# Maximum zone-centre phonon frequency without LO shift of BN (wurtzite) as a function of biaxial strain in the (0001) plane

We want the biaxial strain in the (0001) plane at which BN (wurtzite) has a maximum zone-centre phonon frequency without LO shift of 1116 cm⁻¹, with a tolerance of 1 cm⁻¹. Each run is a PBEsol calculation in VASP. The available settings are -0.75, 0, +0.75 and +1.5 %. Values between them cannot be run.

The first run, at -0.75 %, gives 1126 cm⁻¹.

The result of the first run, made at the edge of the range of settings, was above the target. This leaves settings on one side only. Of these, +0.75 % is run next, with the result 1107 cm⁻¹.

A linear estimate from the last two runs puts the target near +0.04 %. We use the closest available setting, 0 %. It gives 1116 cm⁻¹.

The value is close enough to the target of 1116 cm⁻¹, so no further run is needed.

Here are all the runs from the steps above, in the order in which they were made.

| strain (%) | max. phonon at Γ, no LO shift (cm⁻¹) |
|---|---|
| -0.75 | 1126 |
| 0.75 | 1107 |
| 0 | 1116 |